# The minimum direct gap of crystals that contain lithium: a search for a wanted value

The task is to find, among 9 crystals that contain lithium, a crystal with a minimum direct gap of 5.384 eV, within 0.100 eV. We calculate the minimum direct gap for one candidate after another, with optB88-vdW in VASP 6.6.1. Each candidate comes with a known mean atomic mass, listed here.

| candidate | structure | mean atomic mass (u) |
|---|---|---|
| Li3Sb | Fm-3m | 36 |
| LiMgBi | half-Heusler | 80 |
| Li2Te | antifluorite | 47 |
| Li2O | antifluorite | 10 |
| Li2S | antifluorite | 15 |
| Li2NbPO6 | R3 | 23 |
| Li2ScRhO4 | P-3m1 | 28 |
| Li2Se | antifluorite | 31 |
| Li2NbBiO6 | R3 | 41 |

For crystals that contain lithium, earlier results suggest a simple trend: the mean atomic mass and the minimum direct gap tend to move in opposite directions, so a higher mean atomic mass mostly means a smaller minimum direct gap. We let this trend guide the search.

The calculation for Li2NbBiO6 comes first and gives 1.475 eV.

This is too low, so we turn to a crystal with a lower mean atomic mass: Li2O, whose mean atomic mass is 10 u. It gives 5.448 eV.

This crystal is the one we were looking for, so the search ends here.